We seek the strain along [001] under uniaxial stress for which the transverse strain of CaS (rock salt) equals -0.15 % within 0.03 %. The calculations are done with PBE+D4 using VASP. Calculations could be carried out at -2, -1, +1 and +2 % and at no other settings.

At -1 %, the calculation yields 0.14 %. The result so far is too high. It is known that a crystal that is stretched in one direction usually shrinks across it. The next run therefore uses +2 %. It gives -0.27 %.

By a linear estimate, the target lies at roughly +1.1 %. The run is made at +1 %, the nearest available setting. It returns -0.14 %. This is close enough to the target value of -0.15 %. The search therefore ends.